### Finding the pressure at which NaN3 (R-3m) reaches a given minimum direct gap

Which pressure gives NaN3 (R-3m) a minimum direct gap of 4.84 eV, to within 0.02 eV? Calculations with r2SCAN in GPAW 26.7.0 are used to find out. Consider only 0, 2.5, 5, 7.5 and 10 GPa, since runs at any other setting are not possible here.

Start with 0 GPa. The result is 4.93 eV. At the outermost setting the value is too high. The remaining candidates all lie on one side, and the next is 5 GPa. This run gives 4.75 eV.

The line through the two most recent results meets the target at roughly 2.5 GPa. Rounded to an available setting, this is 2.5 GPa, giving 4.84 eV. This meets the target of 4.84 eV within the tolerance. The search ends after three runs.

The runs described above are listed below in the order in which they were made.

| pressure (GPa) | minimum direct gap (eV) |
|---|---|
| 0 | 4.93 |
| 5 | 4.75 |
| 2.5 | 4.84 |